Pressure as a route to a target effective hole mass in Al4C3 (R-3m)

For Al4C3 (R-3m), we seek the pressure at which the effective hole mass comes to 0.804 mₑ within 0.005 mₑ, using PBEsol calculations in VASP. Calculations are available only at 0, 5, 10, 15 and 20 GPa, so the answer must be chosen from these settings.

In the first run, at 0 GPa, the value obtained is 0.732 mₑ. A value below the target at the extreme first setting leaves only the settings on one side. Of these, 10 GPa comes next and yields 0.782 mₑ. The last two points, joined by a straight line, meet the target at roughly 14.4 GPa. The closest available setting is 15 GPa, with a result of 0.803 mₑ. The result is within the tolerance, which ends the search after three runs.